At which pressure does the lattice parameter a of ScP (rock salt) reach 5.13 Å, within 0.01 Å? Calculations with PBEsol in Quantum ESPRESSO answer this. The available settings are 0, 4, 8, 12 and 16 GPa, and no others can be run.

The search starts at 0 GPa. The result is 5.25 Å. The current result is too high, and pressure usually shortens the lattice parameters. The search therefore continues with 8 GPa, which gives 5.13 Å. With 5.13 Å at 8 GPa, the target of 5.13 Å is met. In total, two runs were made.